Finding the number of layers that gives WSeS (P-3m1) a chosen band gap

We look for the number of layers that brings the band gap of WSeS (P-3m1) to 0.85 eV within 0.02 eV, using PBE+D3(BJ) in VASP 6.6.1. Runs are possible at 1, 2, 3 and 4 layers, and at no other setting.

The first run, at 2 layers, gives 1.08 eV.
That is too high, and one run does not show which way to go, so we try 3 layers. It gives 0.90 eV.
Still short of the target, we step further to 4 layers, which returns 0.85 eV.
That is close enough to the target 0.85 eV, and the search ends. It takes three runs in total.